## The pressure at which AlAg (Cmmm) reaches a target lattice parameter a

The aim is to find the pressure at which the lattice parameter a of AlAg (Cmmm) reaches 2.8979 Å, to within 0.0040 Å. The lattice parameter a is calculated with PBE in Quantum ESPRESSO. Calculations are available only at the following settings: 0, 2.5, 5 and 10 GPa.

The first run, at 0 GPa, gives 2.9088 Å. The next run uses 2.5 GPa and gives 2.8906 Å. This choice follows from the value so far being too high, since pressure usually shortens the lattice parameters. Here the search finishes with no setting inside the tolerance. The results for 0 GPa and 2.5 GPa, which sit next to each other among the available settings, bracket the target of 2.8979 Å. The nearest result is that of 2.5 GPa, 2.8906 Å, and a linear estimate puts the target at about 1.5 GPa.